Finding the biaxial strain in the (100) plane at which In4Te3S3 (C2/m) reaches a target mean nearest-neighbour distance

Calculations with rVV10 in the unnamed code are used to find the biaxial strain in the (100) plane that brings the mean nearest-neighbour distance of In4Te3S3 (C2/m) to 2.735 Å, within 0.001 Å. Calculations can be done at -2, -1, 0, +1 and +2 % and at no other setting.

At 0 %, the first run gives 2.721 Å. It is known that stretching a crystal usually moves its atoms apart. With the current value too low, the search continues at +1 %, which yields 2.728 Å. By a linear estimate from the last two runs, the target lies at about +2.0 %. The next run is at +2 %, the nearest available setting, and gives 2.735 Å. This agrees with 2.735 Å to within the tolerance, and the search is complete.

For reference, the runs are listed below in the sequence in which they were performed.

```
strain (%)  mean nearest-neighbour distance (Å)
0                                         2.721
1                                         2.728
2                                         2.735
```